We now ask at which strain along [001] under uniaxial stress the transverse strain of La2LuAlO6 (C2/m) reaches −0.473 %, to within 0.050 %, and we answer this with calculations using PBE+D3 in CP2K 2026.2. The calculations, however, can be carried out only at -1.6, -0.8, +0.8 and +1.6 %, so any answer has to come from among these settings.

The first run, at −1.6 %, gives 0.540 %.

So far the result is too high. Physics tells us that a crystal that is stretched in one direction usually shrinks across it, and following that hint we move to −0.8 %, where the value comes out at 0.264 %.

By a linear estimate from the last two runs, the target should lie at about +1.34 %. The run at +1.6 %, the nearest setting available, gives −0.493 %.

The result therefore lies close enough to the target of −0.473 %, and we stop after three runs.

All of the runs described above appear in the table below, which keeps them in the order in which they were made.

```
strain (%)  transverse strain (%)
−1.6                        0.540
−0.8                        0.264
1.6                        −0.493
```